The problem is to find the strain along [1-100] under uniaxial stress at which the density of WMoSe2S2 (P-6m2) reaches 7.42 g/cm³, within 0.01 g/cm³. Calculations with PBE+D3(BJ) in the unnamed plane-wave code are used to answer it. The search is restricted to the settings at which runs can be performed, namely -0.75, 0, +0.75 and +1.5 %.

We begin at 0 %, which yields 7.49 g/cm³. Because stretching a crystal usually lowers its density, a result that is too high tells us on which side of the current setting to look. The next run uses +0.75 % and yields 7.46 g/cm³. From a linear estimate based on the last two runs, the target should be reached at about +1.75 %. The run at +1.5 %, the nearest possible setting, gives 7.42 g/cm³. This lies within the tolerance of the target, and the search ends here after three runs.